# Screening of crystals of four elements for a specified bulk modulus

We require a crystal, from 11 crystals of four elements, whose bulk modulus is 59.3 GPa (tolerance 4.0 GPa). Each candidate is calculated in turn with MACE at the MACE-MPA-0+D3(BJ) level. The volume per atom of each candidate is known from earlier calculations and is listed below.

```
candidate    structure  volume per atom (Å³)
Li4Ta3NbO12         R3                10.606
ScAlAg2O4        P-6m2                12.530
ZrHf2Se5S         P3m1                23.819
GaIn4Sb3As2         Cm                30.974
LaIn2SbO6        P-3m1                15.224
ZrSi3Ge2O12         P1                13.450
ZnBeHgTe3           Cm                28.137
ScZn3InO6          R3m                12.733
Ag2HgSiTe4       I-42m                31.107
Y2AlInN4           R3m                12.498
MgHfTiO5          Amm2                12.401
```

For crystals of four elements, previous results indicate that the bulk modulus is mostly lower where the volume per atom is larger. The choice of the next candidate follows this trend.

1. The first candidate is Li4Ta3NbO12, with a bulk modulus of 124.5 GPa.
2. The value exceeds the target. We therefore moved to ZrHf2Se5S, whose volume per atom is larger at 23.819 Å³, and obtained 32.0 GPa.
3. This is below the target, so a crystal with a smaller volume per atom was chosen next: LaIn2SbO6, whose volume per atom is 15.224 Å³. It gives 122.6 GPa.

Outcome: no match found. The guiding rule, taken together with the results so far, places the volume per atom of the required crystal between 15.224 Å³ and 23.819 Å³. No untried candidate lies in that interval. Closest result recorded: ZrHf2Se5S, with 32.0 GPa.